This section determines the pressure for which Ru2SnPbO6 (P4/mmm) attains a lattice parameter c of 7.773 Å, to within 0.005 Å, using PBEsol calculations in SIESTA. It should be kept in mind that the runs are restricted to the settings 0, 2, 4 and 8 GPa.

The first calculation, at 8 GPa, gives 7.716 Å. Pressure usually shortens the lattice parameters, as is known from physics. With the current value too low, this fixes the side on which the next setting lies, and 4 GPa was therefore run. Its result was 7.755 Å. The last two runs define a straight line that crosses the target at about 2.2 GPa. Of the available settings, 2 GPa is closest, and it yields 7.776 Å. This result lies close enough to the target, so no further runs are needed.